Pb6Te3SeS2 (Pmmm): strain normal to the plane as a function of biaxial strain in the (001) plane

This entry seeks the biaxial strain in the (001) plane at which Pb6Te3SeS2 (Pmmm) has a strain normal to the plane of -0.5 %. A deviation of 0.1 % is accepted. The runs use PBEsol in the unnamed code. The permitted settings are -1.5, -0.75, +0.75 and +1.5 %. Runs at other settings are not possible.

At -1.5 % the result is 1.1 %. The result up to now is too high. The relevant fact is that a crystal that is stretched in a plane usually gets thinner across it. This points toward -0.75 %. At -0.75 % the value is 0.5 %.

The last two runs define a straight line. It meets the target at about +0.50 %. At +0.75 %, the nearest setting, the value is -0.5 %. The tolerance is met. The search is complete after three runs.

Table of runs, in order of calculation:

| strain (%) | normal strain (%) |
|---|---|
| -1.5 | 1.1 |
| -0.75 | 0.5 |
| 0.75 | -0.5 |